Objective: a surface energy of 0.48 J/m² ± 0.05 J/m² among 11 films with (11-20) faces. Method: PBEsol in VASP, one candidate per run.

The candidates and their mean nearest-neighbour distances, as obtained in earlier calculations, are listed here.

```
candidate         crystal structure    film  mean nearest-neighbour distance (Å)
AlIn2P2N(11-20)                P3m1   5.8 Å                                 2.23
SrCaO2(11-20)                 P-6m2   6.8 Å                                 2.27
NaGdSeS(11-20)                  R3m   6.1 Å                                 2.73
TiSiC2(11-20)                  P3m1   6.5 Å                                 1.87
AlBN2(11-20)                    R3m   7.1 Å                                 1.59
HgSe(11-20)                wurtzite   8.7 Å                                 2.59
Cd2TeSe(11-20)                  R3m  11.1 Å                                 2.65
GaAgO2(11-20)                  R-3m   9.0 Å                                 1.96
BaCaF4(11-20)                  R-3m   8.3 Å                                 2.35
Ga5As3P2(11-20)                 R3m   3.9 Å                                 2.34
Y2Ni2BiSb(11-20)                R3m   8.9 Å                                 2.62
```

In earlier results for films with (11-20) faces, mean nearest-neighbour distances and surface energies mostly moved in opposite directions: a larger mean nearest-neighbour distance, a lower surface energy. This trend guides the selection here. AlIn2P2N(11-20) is calculated first and gives 0.82 J/m². The value exceeds the target. Next is BaCaF4(11-20), which has a larger mean nearest-neighbour distance (2.35 Å). Result: 0.36 J/m². The last two results, joined by a straight line, point to a mean nearest-neighbour distance of roughly 2.32 Å. Next: Ga5As3P2(11-20) (2.34 Å), result 0.59 J/m². Search stopped. Judging by the results and the rule that guided the search, the mean nearest-neighbour distance of the wanted crystal should lie between 2.34 Å and 2.35 Å. None of the candidates left untried has a mean nearest-neighbour distance in that range. The closest result came from Ga5As3P2(11-20), at 0.59 J/m². In total, three runs were made.